In this exercise we look among 10 crystals of space group I4/m for one with a static permittivity of 31, within 1. The static permittivity is calculated for one candidate at a time with PBEsol in VASP.

Before starting, we gather the minimum direct gap of each candidate from earlier calculations in the following table.

```
candidate,minimum direct gap (eV)
Sr2HfSnO6,4.171
Mg4ZnO5,3.843
Sr2ZrHfO6,3.915
Sr2ZnWO6,3.198
Sc4InN5,1.436
Ba2CaWO6,2.932
Sr2TaInO6,4.173
Sr2TaAlO6,3.587
Sr2TiPbO6,1.725
Sr2ZrSnO6,4.090
```

For crystals of space group I4/m, earlier results suggest that a larger minimum direct gap mostly goes with a lower static permittivity. This trend helps us decide which candidate to try next.

We start with Sc4InN5, whose static permittivity comes out as 43. Because the value is above the target, we look for a larger minimum direct gap and take Ba2CaWO6 (2.932 eV). Its result is 26. That falls short of the target, so we move to Sr2TiPbO6, which has a smaller minimum direct gap of 1.725 eV. The calculation gives 43. At this point the search comes to an end without finding the crystal it was meant to find. What we have learned so far, together with the guiding rule, narrows the expected minimum direct gap to the range from 1.725 eV to 2.932 eV, but no candidate left untried has a value in that range. Of all the crystals computed, Ba2CaWO6 came closest, with 26.